Identifying a crystal with a target density of states near the Fermi level among crystals of space group P3m1 that contain sulfur

We sought, among 8 crystals of space group P3m1 that contain sulfur, a crystal with a density of states near the Fermi level of 0.65 states/eV per atom to within 0.01 states/eV per atom. Candidates were calculated one after another with LDA using GPAW 26.7.0 with local orbitals. The crystal structures had previously been relaxed with rev-vdW-DF2.

The known values of the mean atomic mass for the candidates are given in the following table.

| candidate | mean atomic mass (u) |
|---|---|
| PtTeS | 118.25 |
| TiTeS | 69.18 |
| HfVSe2S2 | 75.25 |
| SnTeS | 92.79 |
| HfTeS | 112.72 |
| VWSe2S2 | 76.14 |
| NbVSe2S2 | 60.99 |
| VSnSe2S2 | 65.29 |

Earlier results establish a tendency within crystals of space group P3m1 that contain sulfur: those with a higher mean atomic mass mostly have a lower density of states near the Fermi level. The candidates were chosen with this in mind.

The calculation for PtTeS, taken first, gives 0.41 states/eV per atom. With the value below the target, the search moved to HfVSe2S2, a crystal with a lower mean atomic mass (75.25 u), which gives 0.37 states/eV per atom. The value for HfVSe2S2 departs further from the target, against the expected trend, so the mean atomic mass evidently does not determine the outcome alone. As the result falls short of the target, we turned to a crystal with a lower mean atomic mass, namely NbVSe2S2 (60.99 u), which yields 0.65 states/eV per atom. With the tolerance met, this crystal is identified as the one sought.